Selecting one of the crystals that contain sodium by its band gap

The aim was to find, among 13 crystals that contain sodium, a crystal whose band gap is 2.4 eV to within 0.2 eV. Each candidate was calculated separately using PBEsol in VASP 6.6.1. Earlier calculations provide the formation energy for every candidate, as shown in the following table.

```
candidate,structure,formation energy (eV/atom)
Na5AlSe2S2,P2_1,-1.106
Na2Ag4S3,C2/m,-0.419
NaBO2,P2_1/c,-2.281
Na6TeC,P-6m2,0.213
Cs4NaTa2AgS8,F222,-1.144
NaLaSn2S6,P4/mmm,-0.805
NaMgCuTe2,P-4m2,-0.431
NaVSe2,R-3m,-0.840
Na2TaNbO6,Amm2,-2.478
Na3ScF6,P2_1/c,-3.266
Na4IBr3O12,R3,-0.793
NaTiCuN2,P-4m2,-0.663
Na6Li2HfO6,P1,-1.906
```

For crystals that contain sodium, previous results indicate that the formation energy and the band gap tend to move in opposite directions: where the formation energy is higher, the band gap is mostly smaller. This informs the order of candidates.

Starting with NaVSe2, the result is 0.0 eV. Too low, so Na6Li2HfO6 was next, as its formation energy of −1.906 eV/atom is lower. The result was 2.9 eV. The value is too high. Moving to a higher formation energy, the next candidate was Cs4NaTa2AgS8, with −1.144 eV/atom, and it gave 2.4 eV. This crystal is therefore the one that was sought.